At which biaxial strain in the (100) plane does the volume per atom of Sc3Ta3Cd2 (P-4m2) equal 20.6 Å³, within 0.1 Å³? Calculations with PBE in VASP settle it. The search is limited to -1, 0, +1 and +2 %. Runs cannot be made at any other setting.

The opening run uses 0 %. It yields 20.2 Å³. So far the result is too low. Since stretching a crystal usually gives it more volume, the search moves to +1 %. That run gives 20.4 Å³. The last two runs define a straight line. It meets the target near +2.0 %. The run is made at +2 %, the nearest setting, and gives 20.6 Å³. This lies within the tolerance. The search took three runs.